### Finding the strain along [111] under uniaxial stress that gives BN (zinc blende) a wanted volume per atom

Here we search for the strain along [111] under uniaxial stress that gives BN (zinc blende) a volume per atom of 5.722 Å³, within 0.010 Å³, using PBEsol in VASP. Keep in mind that runs can be done at -3, -1.5, 0, +1.5 and +3 % and nowhere in between.

The search begins at −1.5 %, which gives 5.796 Å³.

The current value is too high. Since stretching a crystal usually gives it more volume, we choose −3 %, and the result is 5.723 Å³. This is within the tolerance, so the search stops here.